Ti3SiC2 (P6_3/mmc): the biaxial strain in the (10-10) plane for a given density

The question is which biaxial strain in the (10-10) plane brings the density of Ti3SiC2 (P6_3/mmc) to 4.65 g/cm³ within 0.01 g/cm³. It is answered by runs with HSEsol in the unnamed plane-wave code. Runs are possible only at 0, +1, +2 and +3 %.

The search begins at +1 %, which gives 4.60 g/cm³.

So far the value is too low. It is known that stretching a crystal usually lowers its density. This points to 0 % as the next setting. The result is 4.67 g/cm³.

The settings 0 % and +1 % are neighbours. The target 4.65 g/cm³ lies between their results. Neither result is within the tolerance. The closest is 0 %, with 4.67 g/cm³. A straight line between the two results reaches 4.65 g/cm³ at about +0.3 %.